Target: a density of 12.06 g/cm³ for CoPt3Ge4 (Pm), with a tolerance of 0.01 g/cm³. We vary the biaxial strain in the (010) plane and calculate each case with PBE in VASP 6.6.1. The available runs are at -1.6, -0.8, 0, +0.8 and +1.6 % only.

The first run, at -1.6 %, gives 12.36 g/cm³. The current value is too high, and stretching a crystal usually lowers its density. So the next run uses 0 %. The result is 12.20 g/cm³.

From the last two runs, a straight line gives about +1.40 %. Closest available is +1.6 %, which gives 12.06 g/cm³. That is within the tolerance, so the search stops here.